At which biaxial strain in the (0001) plane does the density of In2CuSnO6 (P-6m2) come to 6.514 g/cm³, within 0.004 g/cm³? Calculations with MACE-MPA-0 in MACE answer this. The accessible settings are limited to -1.5, -1, -0.5 and 0 %.

The search starts at -1 %, which gives 6.570 g/cm³.

Stretching a crystal usually lowers its density. With the value too high, this points to 0 % as the next setting. Result: 6.512 g/cm³.

This satisfies the tolerance, so no further runs are needed. Total: two runs.